Setting the ionisation energy of Sb2S3 (single layer) through the choice of biaxial strain in its plane

The aim is the biaxial strain in its plane that brings the ionisation energy of Sb2S3 (single layer) to 5.74 eV, within 0.01 eV. Calculations with HSE06@PBE in GPAW answer this. Prior to these calculations, the structures were relaxed with PBEsol. Computations were restricted to 0, +0.75, +1.5 and +2.25 %.

The first run, at 0 %, gives 5.68 eV.

With the first run at an end of the range and its value too low, the remaining candidates all lie on one side. +1.5 % comes next and yields 5.74 eV. The target of 5.74 eV is thus met within tolerance, after two runs.